### Finding the biaxial strain in the (0001) plane that gives Co7Mo6 (R-3m) a chosen maximum atomic spin moment

Our question is at what biaxial strain in the (0001) plane the maximum atomic spin moment of Co7Mo6 (R-3m) reaches 1.04 μB, allowing a tolerance of 0.01 μB. To answer it, we run calculations with WC in SIESTA 5.4.2. Before these calculations, the crystal structures had already been relaxed with a different method, PBEsol. Only -0.8, 0, +0.8 and +1.6 % are available as settings for the runs, and any answer must be chosen from among them.

The first run is made at 0 % and gives a value of 0.96 μB. That lies below the target, and one run alone cannot tell us the direction. A second run at -0.8 % gives 0.87 μB. If we draw a straight line through the two most recent results, it meets the target near +0.71 %. We therefore run at +0.8 %, the closest available setting, and get 1.04 μB. The result lies within the tolerance, which means the search is finished. Reaching 1.04 μB took three runs.